On the pressure required for a specified lattice parameter a in HfTi2SiO8 (Pmmm)

At which pressure does the lattice parameter a of HfTi2SiO8 (Pmmm) come to 2.941 Å, within a tolerance of 0.001 Å? Calculations with r2SCAN, carried out in VASP, are used to answer this. Runs were possible at 0, 2.5, 5 and 7.5 GPa only, and the discussion below is confined to these settings.

Beginning at 2.5 GPa, the first run returns 2.953 Å.

At 7.5 GPa, the calculation gives 2.941 Å. This setting was selected because the preceding value was too high and because pressure usually shortens the lattice parameters.

The deviation from the target is within the tolerance. The search is accordingly complete after two runs.